For TiGeO4 (P-4m2), the pressure giving a density of 4.977 g/cm³ within 0.020 g/cm³ is located with SevenNet-0 calculations in SevenNet 0.13.0. Computations were restricted to 0, 2, 4 and 8 GPa.

The first run, at 4 GPa, gives 5.111 g/cm³. The current value is too high, and pressure raises the density. Accordingly, 0 GPa is tried next and yields 4.938 g/cm³.

With the target between the values at 0 GPa and 4 GPa, the next run is at the intermediate setting 2 GPa. It gives 5.030 g/cm³. The target of 4.977 g/cm³ falls between the results for 0 GPa and 2 GPa, two adjacent settings, and no available setting reaches it within tolerance. The closest run is 0 GPa, giving 4.938 g/cm³. Straight-line interpolation puts the target at roughly 0.8 GPa.